The aim here is to find the biaxial strain in its plane for which WS2 (single layer) has a film height of 3.134 Å, to within 0.005 Å. Calculations were carried out with tblite at the GFN1-xTB level. Runs are available at -2, -1, 0, +1 and +2 % and at no other settings.

At 0 %, the calculated value is 3.107 Å.
Since the first value is below the target and its dependence on the setting is not yet known, a second run at −2 % was made. The result is 3.155 Å.
A linear estimate based on the last two points places the target near −1.1 %. We therefore ran at −1 %, the closest setting available, and obtained 3.131 Å.
This meets the target within the tolerance, and the search is therefore complete.